At which biaxial strain in the (10-10) plane does the Fermi velocity of Ru (hcp) come to 6.779 ×10⁵ m/s, within 0.020 ×10⁵ m/s? This is determined below with PBEsol in VASP. The settings considered here are restricted to -1.5, -0.75, 0, +0.75 and +1.5 %.

The first run, at -0.75 %, yields 6.684 ×10⁵ m/s. The value is too low. To determine which way the setting should be changed, a further run is performed at -1.5 %, which gives 6.765 ×10⁵ m/s. The target is thus reached within the tolerance, and the search was completed after two runs.